## Screening crystals of space group I4/mmm for a target value of the longitudinal speed of sound

From 11 crystals of space group I4/mmm, a crystal is to be identified whose longitudinal speed of sound is 4.351 km/s, within 0.080 km/s. The longitudinal speed of sound is obtained one candidate at a time from MACE-MPA-0 calculations in MACE 0.3.16. The values of mean nearest-neighbour distance from earlier calculations are collected in the following table.

```json
[
  {"candidate": "LiPt8", "mean nearest-neighbour distance (Å)": 2.7226},
  {"candidate": "Zn2Ni5Cu", "mean nearest-neighbour distance (Å)": 2.5323},
  {"candidate": "Ni2PdSi6", "mean nearest-neighbour distance (Å)": 2.3797},
  {"candidate": "TaNb4N5", "mean nearest-neighbour distance (Å)": 2.1864},
  {"candidate": "Cs2Cd2I5Br", "mean nearest-neighbour distance (Å)": 3.2068},
  {"candidate": "Li2Ta2CdO7", "mean nearest-neighbour distance (Å)": 2.0477},
  {"candidate": "Ni2PtSi6", "mean nearest-neighbour distance (Å)": 2.3832},
  {"candidate": "TaMo2", "mean nearest-neighbour distance (Å)": 2.7504},
  {"candidate": "ZnCd4O5", "mean nearest-neighbour distance (Å)": 2.2582},
  {"candidate": "Ta8Pd", "mean nearest-neighbour distance (Å)": 2.8544},
  {"candidate": "V7Cu", "mean nearest-neighbour distance (Å)": 2.5466}
]
```

The choice is guided by earlier results for crystals of space group I4/mmm: where the mean nearest-neighbour distance is larger, the longitudinal speed of sound mostly takes a smaller value.

For Cs2Cd2I5Br, the first candidate, the calculation gives 2.586 km/s.

The result lies below the target. The next choice is therefore LiPt8, whose mean nearest-neighbour distance of 2.7226 Å is smaller. Its result is 4.046 km/s.

A straight line through the last two results puts the target at a mean nearest-neighbour distance of about 2.6214 Å. Of the crystals left, V7Cu comes nearest, with 2.5466 Å. It gives 5.738 km/s.

The search therefore ends without a match. On the evidence of the results so far and the rule that guided the search, the wanted crystal should have a mean nearest-neighbour distance between 2.5466 Å and 2.7226 Å, yet none of the untried candidates falls within that interval. The closest value obtained was that of LiPt8, at 4.046 km/s.